Using MACE 0.3.16 with MACE-MPA-0, we determine the shear strain between [100] and [001] at which the mean nearest-neighbour distance of MnFeCo (I4mm) comes to 2.4502 Å, allowing a tolerance of 0.0010 Å. Runs are limited to 0, +1.12, +2.25 and +3.38 %, and no intermediate settings are available.

The first run, at 0 %, gives 2.4674 Å.

A value that is too high at the outermost setting leaves only one direction for the search. The next run therefore used +2.25 %, and the value obtained was 2.4507 Å. The result is within the tolerance of the target value, so no further runs are needed.